A band gap of 0.46 eV, within 0.07 eV, is wanted from one of 10 crystals that contain indium. Calculations with LDA in CP2K 2026.2 test the candidates one after another. PBEsol was used for the relaxation that preceded these calculations. The candidates and their known mean atomic mass are as follows.

| candidate | structure | mean atomic mass (u) |
|---|---|---|
| Y2Sc2InN5 | R3m | 45 |
| Al3InN4 | I4/mmm | 31 |
| InAs | zinc blende | 95 |
| GaInCu2O4 | P-3m1 | 47 |
| InGaZnO4 | R3m | 45 |
| In2MoB2 | Imm2 | 69 |
| AlIn | Pm | 71 |
| ScAl4InN6 | P3m1 | 29 |
| InAlSb2 | P3m1 | 96 |
| In2Ag3Sn2 | I4mm | 113 |

Earlier results for crystals that contain indium link the two properties: a higher mean atomic mass usually means a smaller band gap. We use this to choose.

1. In2Ag3Sn2 is tried first. Its band gap is 0.00 eV.
2. The result falls short of the target, so a lower mean atomic mass is needed. InAs has 95 u and gives 0.00 eV.
3. Since the value is too low, the next candidate has a lower mean atomic mass. That is AlIn, with 71 u. Its result is 0.00 eV.
4. The value is too low. Next comes Y2Sc2InN5, whose mean atomic mass is lower, at 45 u. It gives 0.48 eV.

The target was 0.46 eV, and this crystal meets it. We stop after four runs.